Mo2SeS3 (single layer): the strain along a shortest lattice vector under uniaxial stress that gives a wanted effective electron mass

Question: which strain along a shortest lattice vector under uniaxial stress gives Mo2SeS3 (single layer) an effective electron mass of 0.654 mₑ, to within 0.010 mₑ? Runs with GPAW at the GLLB-SC level settle it. All crystal structures had been relaxed with PBEsol before these calculations. Runs are available only at -2.4, -1.2, 0, +1.2 and +2.4 %.

At 0 %, the starting value is 0.499 mₑ. Since the value is too low and one run leaves the direction open, we test −1.2 % and get 0.553 mₑ. From a straight line through the last two runs, the estimate is −3.4 %. The run at −2.4 %, nearest to it, gives 0.653 mₑ. That is within tolerance, so no further run is needed. The search took three runs.